Target: a density of 3.753 g/cm³ for Si6Ge5C (P3m1), within 0.010 g/cm³. Variable: biaxial strain in the (0001) plane. Method: PBE in GPAW 26.7.0. Runs are available only at -0.8, 0, +0.8 and +1.6 %.

The first run, at 0 %, gives 3.733 g/cm³.

Current result: too low. Because stretching a crystal usually lowers its density, the search moves to −0.8 %. Result: 3.783 g/cm³. The search stops with no accepted setting. The results for −0.8 % and 0 %, which are neighbouring settings, enclose the target of 3.753 g/cm³, but both miss the tolerance. 0 % gives the nearest value, 3.733 g/cm³. A linear estimate places the target near −0.32 %.